### Finding the pressure that gives GeTe (R3m) a chosen mean nearest-neighbour distance

Using SCAN in GPAW, we search for the pressure at which the mean nearest-neighbour distance of GeTe (R3m) comes to 2.8261 Å, allowing a deviation of 0.0010 Å. Our calculations admit no settings other than 0, 1, 2, 3 and 4 GPa.

The first run, at 4 GPa, gives 2.8095 Å. So far the value is too low. Given that pressure usually brings the atoms closer together, the search turns to 3 GPa, where the calculation yields 2.8161 Å. The last change points the right way without reaching the target, so we push on to 2 GPa. There we find 2.8225 Å. A straight line through the two latest runs meets the target near 1.4 GPa. The closest setting on offer is 1 GPa. It returns 2.8293 Å. Both 1 GPa and 2 GPa, two adjacent settings, miss the tolerance, although their results enclose the target 2.8261 Å. The best available choice is 1 GPa, with 2.8293 Å. Linear interpolation between the two results gives about 1.5 GPa as the point where the target lies.